We search 10 crystals of space group Pmmm for one with a longitudinal speed of sound of 5.684 km/s to within 0.200 km/s. Candidates are calculated one after another using PET-MAD-S 1.6 in UPET.

Values of the mean nearest-neighbour distance are already available for all candidates from earlier calculations and are summarized in the following table.

| candidate | mean nearest-neighbour distance (Å) |
|---|---|
| CdHg2SnTe4 | 3.0589 |
| TaNbW2 | 2.7912 |
| Ti4CN3 | 2.1189 |
| Sc3AlN4 | 2.1514 |
| TiNbSi2 | 2.5902 |
| TiTaSi2 | 2.5803 |
| Sc3GaN4 | 2.1900 |
| Sc3InN4 | 2.2489 |
| Ta3AgPtW3 | 2.7660 |
| Ti2AlCu | 2.6757 |

The choice of the next candidate follows a tendency seen in earlier results for crystals of space group Pmmm, where a larger mean nearest-neighbour distance mostly goes with a lower longitudinal speed of sound. The first candidate is Ta3AgPtW3, with a longitudinal speed of sound of 4.346 km/s. With the result below the target, we continue with TiTaSi2, whose mean nearest-neighbour distance is smaller at 2.5803 Å. It gives 5.560 km/s. This crystal matches the target of 5.684 km/s within the tolerance and is the one that was looked for.